Task for Mo4Se7S (P3m1): tune the biaxial strain in the (0001) plane until the density hits 6.817 g/cm³, within 0.008 g/cm³. All runs use PBE+D3(BJ) in GPAW 26.7.0. The only settings we can calculate are -0.5, 0, +0.5 and +1 %.

The run at -0.5 % gives 6.981 g/cm³. The current value is too high. Because stretching a crystal usually lowers its density, the search continues with 0 % and gets 6.925 g/cm³. A straight line through the last two runs reaches the target at about +0.96 %. The nearest available setting is +1 %, and it gives 6.816 g/cm³. The result falls within the tolerance, and the search ends.